Adjusting the minimum direct gap of W2Te3S (single layer) by biaxial strain in its plane

Using r2SCAN in VASP, we look for the biaxial strain in its plane at which W2Te3S (single layer) reaches a minimum direct gap of 1.229 eV, allowing a deviation of 0.020 eV. The geometries entering these calculations come from an earlier relaxation with PBEsol. Runs exist for -1.5, 0, +1.5 and +3 % and for no other settings, so the question has to be answered on this grid.

The search begins at 0 %, where the value is 1.372 eV. We are above the target, and with only one run the way forward is not clear. At -1.5 % the value is 1.436 eV.

A straight line through the last two runs reaches the target at about +3.4 %. The nearest setting available is +3 %, which gives 1.062 eV. A linear estimate based on the last two runs places the target at roughly +1.0 %. At +1.5 %, the closest setting we can use, the result is 1.230 eV. This agrees with the target within the tolerance, which concludes the search.

The table below lists every run described above, in the order in which it was made.

```
strain (%),minimum direct gap (eV)
0,1.372
-1.5,1.436
3,1.062
1.5,1.230
```